**Search over biaxial strain in its plane for a target band gap in GaIn5Se6 (single layer)**

At which biaxial strain in its plane does the band gap of GaIn5Se6 (single layer) come to 2.55 eV, within 0.03 eV? Calculations with PBE0@PBE in GPAW 26.7.0 are used to answer this. Before these calculations, all structures were relaxed with r2SCAN. Runs are possible at -1.5, -0.75, 0, +0.75 and +1.5 % only, so the answer has to be one of these settings.

Starting at 0 %, the calculation gives 2.83 eV.

This is too high, and one run does not show which way to go, so a second run is made at +1.5 %. It gives 2.55 eV. That result lies close enough to 2.55 eV, so no further run is needed.